Finding a crystal with a given band gap among crystals of three elements

Task: find which of 12 crystals of three elements had a band gap of 5.40 eV, within 0.20 eV. The band gap was calculated with HSE06 in VASP 6.6.1, one candidate at a time. The calculations started from structures already relaxed with PBEsol. Before the runs, the mean atomic mass of all candidates was available, as follows.

```
candidate  structure  mean atomic mass (u)
ScGaSb2         R-3m                    90
Al2AsP         F-43m                    40
Ba2ZrO4       I4/mmm                    61
TiZnN2         I-42d                    35
InAuO          P-42m                   109
Na2MnF6        Fm-3m                    24
Al3AsP2         Imm2                    36
ZnAl2S4       spinel                    35
GeSnO4          P6_3                    43
MnTeS         Pca2_1                    72
MgNi2Te3      P6_322                    87
Cs3CuS      P6_3/mmc                    99
```

Previous results for crystals of three elements had shown that the band gap was mostly smaller where the mean atomic mass was higher. This was used to pick candidates. The search began with InAuO. Result: 0.00 eV. Below target, so the search went to Na2MnF6, whose mean atomic mass of 24 u is lower. Result: 5.44 eV. Its result lay within the tolerance, so this was the crystal looked for. The search ended after two runs.